We're looking among 10 crystals that contain nickel for one with a mean nearest-neighbour distance of 2.6419 Å, give or take 0.0100 Å. Each candidate is calculated with LDA in VASP 6.6.1, one after the other.

For each candidate the mean atomic mass is already available, as listed below.

```
candidate    structure  mean atomic mass (u)
NiIrSi2         Pmn2_1                  76.8
NiRu3Si8         Pm-3m                  48.9
NbNiWMo          F-43m                 107.8
Nb2NiSi2          Immm                  60.1
FeCoNi4Pt2        Pmmm                  92.5
Fe2CoNi         P4/mmm                  57.3
NiCu2             Immm                  61.9
TiFeNi4Pt2        Pmmm                  91.1
TaNbNi12Mo2       Pmm2                  73.1
Mg3Ni3P4         P-43m                  37.3
```

The choice is guided by earlier results for crystals that contain nickel, in which a higher mean atomic mass mostly came with a larger mean nearest-neighbour distance.

First we calculate NiCu2. The result is 2.4533 Å. We're under the target, so the next candidate should have a higher mean atomic mass. FeCoNi4Pt2 has 92.5 u, and it comes out at 2.5290 Å. Since that's too low, we look for a higher mean atomic mass. For NbNiWMo the mean atomic mass is 107.8 u, and the result is 2.6670 Å. Think of it as an interval on the number line, from 92.5 u to 107.8 u. That's where the mean atomic mass ought to be, given the results and the rule behind the search. Every untried candidate lies outside it. The nearest point we actually reached is NbNiWMo, at 2.6670 Å, so the search ends there.